# The volume per atom across crystals of space group Pmn2_1 and how to hit a target

To find which of 16 crystals of space group Pmn2_1 has a volume per atom of 24.041 Å³ within 0.500 Å³, we run PET-OMAD-S calculations in UPET 0.3.1, one candidate at a time.

Below we list the mean atomic mass, which is already available for all candidates.

| candidate | mean atomic mass (u) |
|---|---|
| HgGeSe2 | 107.8 |
| AuRhGe2 | 111.3 |
| Cd2TeS | 96.1 |
| GePbSeS | 97.7 |
| ZnCdO2 | 52.4 |
| Li3VO4 | 17.0 |
| InPt2As | 145.0 |
| GaHO2 | 25.7 |
| Ga2PN | 46.1 |
| ZrHfN | 94.6 |
| WMoC | 97.3 |
| ZrPtGe2 | 107.9 |
| GaNi2As | 65.5 |
| LaTiSi2 | 60.7 |
| SiGe7 | 67.1 |
| ZrMoO5 | 38.2 |

Earlier results for crystals of space group Pmn2_1 show that those with a higher mean atomic mass mostly have a larger volume per atom, which helps guide the choice here. Our first calculation, for Li3VO4, yields 10.483 Å³. Since the result is below the target, the next candidate should have a higher mean atomic mass. We pick HgGeSe2 (107.8 u), which gives 23.766 Å³. That makes it the crystal the search was after, and it ends after two runs.